The aim was to identify, among 14 crystals that contain tin, a crystal whose density is 4.449 g/cm³ to within 0.200 g/cm³, with each candidate calculated in turn by r2SCAN in VASP.

The table below gives the known mean atomic mass for all candidates.

```
candidate       structure  mean atomic mass (u)
CuAg2Sn            Pmn2_1                 99.50
CuSn                 R-3m                 91.13
Ag3SnP7            P2_1/m                 59.92
GeSn          zinc blende                 95.67
In3CuAg2Sn2            Pm                107.65
Zn2SnO3              P3m1                 49.58
MgIn2SnAs4           Aem2                 84.04
MgSn2S3              Immm                 59.65
SrSn2PbO6           Fm-3m                 62.82
Hf3SnO8             P-43m                 65.18
Cs4Sn3PbBr12        Im-3m                102.69
CuAg2Sn              Pmmn                 99.50
PtSnPb4C4            P3m1                119.06
InNi3Au3Sn           Pmm2                125.06
```

Since earlier results for crystals that contain tin show that a higher mean atomic mass mostly goes with a higher density, the candidates are chosen with this in mind.

Calculated first, Ag3SnP7 has a density of 4.971 g/cm³. Being too high, this led us to a candidate with a lower mean atomic mass, namely MgSn2S3 (59.65 u), for which the calculation gives 4.396 g/cm³. This matches the target of 4.449 g/cm³ within the tolerance, so this crystal is the one in question.